Sheets that contain sulfur: locating a crystal by its maximum atomic spin moment

Which of these 9 sheets that contain sulfur reaches a maximum atomic spin moment of 0.84 μB, to within 0.07 μB? Candidates were calculated one by one, LDA in GPAW 26.7.0. The structures had been relaxed with PBE+D3(BJ) beforehand.

Earlier calculations give the following densities of states near the Fermi level for the candidates:

```
candidate,form,DOS within 0.2 eV of the Fermi level (states/eV per atom)
MnS2,single layer,0.42
TaVSnS6,2 layers,0.48
Cr2SeS2,"parallel, S over Cr",0.81
VPtSe3S,2 layers,0.50
NbVSnS6,single layer,0.54
TiPS3,2 layers,0.60
VS2,"parallel, S over a hollow",0.94
HfVS4,4 layers,0.59
VSnS4,single layer,0.48
```

Previous results for sheets that contain sulfur say that a higher density of states near the Fermi level mostly means a smaller maximum atomic spin moment, at least within this group. The search relies on that.

Starting with NbVSnS6, the maximum atomic spin moment comes out as 0.41 μB. The result is too low. TaVSnS6, whose density of states near the Fermi level is 0.48 states/eV per atom and so lower, gives 0.88 μB. This crystal meets the target within the tolerance. Total: two runs.